## Identifying, among crystals that contain lead, a crystal with a given band gap

Among 9 crystals that contain lead, a crystal with a band gap of 1.909 eV, within 0.080 eV, was sought by calculating the band gap of one candidate after another with LDA (VWN) in FLEUR MaX-R8.1. The underlying structures are those obtained from an earlier relaxation with r2SCAN. The mean atomic mass of each candidate is already known and is listed in the following table.

<table>
<tr><th>candidate</th><th>structure</th><th>mean atomic mass (u)</th></tr>
<tr><td>CsPbCl3</td><td>cubic perovskite</td><td>89.29</td></tr>
<tr><td>PbZrO3</td><td>P4mm</td><td>69.28</td></tr>
<tr><td>HfAl2PbO6</td><td>R32</td><td>53.56</td></tr>
<tr><td>Pb2TeS</td><td>R-3m</td><td>143.51</td></tr>
<tr><td>Pb4Te3Se</td><td>Pmmm</td><td>161.32</td></tr>
<tr><td>PbO2</td><td>rutile</td><td>79.73</td></tr>
<tr><td>CsPbI3</td><td>cubic perovskite</td><td>144.16</td></tr>
<tr><td>CsPbF3</td><td>cubic perovskite</td><td>79.42</td></tr>
<tr><td>CsPbBr3</td><td>cubic perovskite</td><td>115.96</td></tr>
</table>

Earlier results for crystals that contain lead show that those with a higher mean atomic mass mostly have a smaller band gap, and this trend guided the choice. Starting with CsPbI3, the calculation gives a band gap of 1.314 eV. Too low a value calls for a lower mean atomic mass, so CsPbBr3, with 115.96 u, follows and gives 1.527 eV. Drawing a straight line through the last two points suggests a mean atomic mass of roughly 65.39 u, and PbZrO3, at 69.28 u, is the closest candidate left. Its value is 2.118 eV. According to a linear estimate, the target corresponds to a mean atomic mass of about 85.79 u. The candidate closest to this among those left is CsPbCl3 (89.29 u), with a result of 1.888 eV. Its result meets the target of 1.909 eV within the tolerance, which identifies it as the crystal sought.